**A beginner's guide to choosing among point defects in crystals that contain zinc by maximum gap near the Fermi level**

Here we search 9 point defects in crystals that contain zinc for one with a maximum gap near the Fermi level of 0.803 eV, with a tolerance of 0.080 eV. Each step is a PBEsol calculation in VASP 6.6.1 for a single candidate.

The table below lists the distance to the site's neighbours of each candidate, taken from earlier calculations.

<table>
<tr><th>candidate</th><th>crystal structure</th><th>defect</th><th>mean distance to neighbours (Å)</th></tr>
<tr><td>ZnSe</td><td>wurtzite</td><td>16.7% Cu, +2% biaxial strain in the (0001) plane</td><td>2.405</td></tr>
<tr><td>Mg4ZnO5</td><td>C2/m</td><td>10% F</td><td>2.251</td></tr>
<tr><td>ZnH8Br2N4</td><td>C2/m</td><td>Si-doped, cell of 30 atoms</td><td>1.489</td></tr>
<tr><td>Zn8SeS7</td><td>P3m1</td><td>14.3% Cl</td><td>2.625</td></tr>
<tr><td>MgZn2Cd2Te5</td><td>Imm2</td><td>20% As</td><td>2.541</td></tr>
<tr><td>MgZnSn2O6</td><td>R3</td><td>Bi-doped, cell of 40 atoms</td><td>2.243</td></tr>
<tr><td>Zn5TeS4</td><td>R3m</td><td>P-doped, cell of 30 atoms</td><td>2.281</td></tr>
<tr><td>ZnCdW2O8</td><td>P2</td><td>12.5% F</td><td>2.291</td></tr>
<tr><td>Zn2Sn2AsP3</td><td>C2</td><td>16.7% S, −1% biaxial strain in the (010) plane</td><td>2.501</td></tr>
</table>

When we look at earlier results for point defects in crystals that contain zinc, a larger distance to the site's neighbours tends to go with a smaller maximum gap near the Fermi level. That gives us a sensible way to choose. Our first calculation is for Mg4ZnO5 with 10% F, with a result of 2.647 eV. Too high. The next candidate should have a larger distance to the site's neighbours, so we take Zn8SeS7 with 14.3% Cl, at 2.625 Å, and get 0.594 eV. If the distance to the site's neighbours and the result were linked by a straight line, the target would sit at about 2.587 Å. We choose MgZn2Cd2Te5 with 20% As, whose distance to the site's neighbours of 2.541 Å is closest, and get 0.812 eV. This crystal matches the target closely enough, and the search is complete.